The pressure is varied until the mean nearest-neighbour distance of ZnSnO2 (P4mm), calculated with r2SCAN+rVV10 in VASP 6.6.1, lies within 0.001 Å of 2.039 Å. The choice is limited to 0, 1.5, 3, 4.5 and 6 GPa, since runs are possible only there.

At 0 GPa, the first run gives 2.050 Å.

The value so far is too high. Since pressure usually brings the atoms closer together, the next setting is 1.5 GPa, which gives 2.046 Å.

A straight line through the last two runs reaches the target at about 4.1 GPa. The nearest available setting, 4.5 GPa, gives 2.039 Å.

That is close enough to 2.039 Å. The search needed three runs in all.